# Number of layers and the minimum direct gap of SnSe2 (P6_3mc)

At which number of layers does the minimum direct gap of SnSe2 (P6_3mc) reach 0.798 eV, within 0.020 eV? Calculations with PBE+D3(BJ) in GPAW answer this. The available settings are 1, 2, 3 and 5 layers. No others can be used.

At 2 layers, the first run yields 0.923 eV. This value is too high. With only one run, the direction is open. A second run at 5 layers gives 0.662 eV. The runs at 2 layers and 5 layers bracket the target. So we try 3 layers, which lies between them. The result is 0.786 eV. This matches the target within the tolerance, so the search ends after three runs.